**Biaxial strain in the (111) plane required for a target band gap in InP (zinc blende)**

This search determines the biaxial strain in the (111) plane that gives InP (zinc blende) a band gap of 0.35 eV within 0.01 eV. Each run is a PBEsol calculation in VASP 6.6.1. No runs can be made at settings other than -1.5, -0.75, 0, +0.75 and +1.5 %.

Starting at 0 %, the result is 0.57 eV. A second run at −1.5 % is needed to establish the direction, since the first value is too high. It gives 0.60 eV. The previous step went in the wrong direction, so +0.75 % is tried instead, with the result 0.46 eV. The last step went the right way but not far enough, so the next run is at +1.5 %. It gives 0.36 eV. This is within the tolerance, and the search ends here.